## Finding the biaxial strain in the (0001) plane at which ReMoSeS3 (P3m1) reaches a target volume per atom

The task is to bring the volume per atom of ReMoSeS3 (P3m1) to 16.816 Å³, within 0.070 Å³, by changing the biaxial strain in the (0001) plane. Each run is a PBE+D3(BJ) calculation in VASP. The available settings are -3, -1.5, 0, +1.5 and +3 %. Runs at any other setting are not possible.

Our first calculation is at −1.5 %. It yields 17.209 Å³. The last run gives a value that is too high. The next setting follows from the fact that stretching a crystal usually gives it more volume. It is −3 %, and it gives 16.842 Å³. This is close enough to 16.816 Å³. The search ends after two runs.